## Crystals that contain lithium: a search by Young's modulus

Among 16 crystals that contain lithium, which one has a Young's modulus of 202 GPa, within 7 GPa? Calculations with MACE-MPA-0 in MACE check one candidate at a time.

Earlier calculations provide the mean nearest-neighbour distance. The table shows it for each candidate.

| candidate | structure | mean nearest-neighbour distance (Å) |
|---|---|---|
| Li4Zn2SiGeO8 | Pm | 1.8214 |
| LiCo6B4 | P-6m2 | 2.1044 |
| LiTiSnBiO6 | R3 | 2.0477 |
| Li3InB | Pm-3m | 2.3485 |
| CaLi4ZnSn2 | R-3m | 2.8028 |
| Li9Si4 | P6_3/mmc | 2.5278 |
| NaLiIr2O4 | P2/m | 2.1555 |
| LiMg2Hg | Heusler | 2.9342 |
| LiGaAsI | R3m | 2.5620 |
| LiMgOs2O6 | R32 | 1.9546 |
| LiInTeSe | P3m1 | 2.8396 |
| Li2ZnSnS4 | I-42m | 2.4028 |
| LiCuBi2O6 | R32 | 1.9497 |
| LiTaO3 | R3c | 1.9531 |
| LiAgBi2O6 | R3 | 2.1450 |
| Li2CdSi2Sn | R3m | 2.6318 |

Earlier results for crystals that contain lithium show that a larger mean nearest-neighbour distance mostly goes with a lower Young's modulus. We use this to choose. We begin with LiInTeSe and get 34 GPa. This is too low, so we need a smaller mean nearest-neighbour distance. LiTaO3 has 1.9531 Å. Its result is 202 GPa. This crystal fits. The search stops here.